### A crystal with a chosen density among crystals of space group P222_1 that contain sulfur

The goal here is to find, among 12 crystals of space group P222_1 that contain sulfur, one with a density of 5.8 g/cm³, within 0.1 g/cm³. Candidates were calculated one after another with PBEsol in VASP.

We already know the mean atomic mass for all candidates, as shown below.

| candidate | mean atomic mass (u) |
|---|---|
| In2AgAuS4 | 82.8 |
| AlInAu2S4 | 83.0 |
| ScInAu2S4 | 85.2 |
| Li2ScInS4 | 37.7 |
| CdHgSeS | 106.0 |
| GaInAu2S4 | 88.3 |
| ScInCu2S4 | 51.9 |
| InTlAu2S4 | 105.2 |
| Ga2AgAuS4 | 71.6 |
| Al2AgAuS4 | 60.9 |
| MgZnCd2S4 | 55.3 |
| Mg4HfTiS8 | 41.4 |

Earlier results for crystals of space group P222_1 that contain sulfur show that those with a higher mean atomic mass mostly have a higher density. This guides the choice of the next candidate.

1. The search begins with AlInAu2S4, which gives 6.3 g/cm³.
2. The result lies above the target. We therefore moved to a lower mean atomic mass and tried In2AgAuS4 (82.8 u), which gives 5.8 g/cm³.

This crystal meets the target of 5.8 g/cm³ and is the one we wanted. The search took two runs.